Sought: the strain along [100] under uniaxial stress at which the volume per atom of NbPO5 (Pnma) reaches 14.677 Å³, within 0.009 Å³. This is answered by calculations with PBEsol in VASP. Runs are restricted to the settings -2, -1, 0, +1 and +2 %.

The first run is made at 0 %. Result: 14.634 Å³. So far the result is too low. It is known that stretching a crystal usually gives it more volume. The next setting was therefore +1 %, which gave 14.679 Å³.

With this, the target of 14.677 Å³ is matched within the tolerance. The search ends here. For exactly 14.677 Å³, interpolation gives about +0.96 %.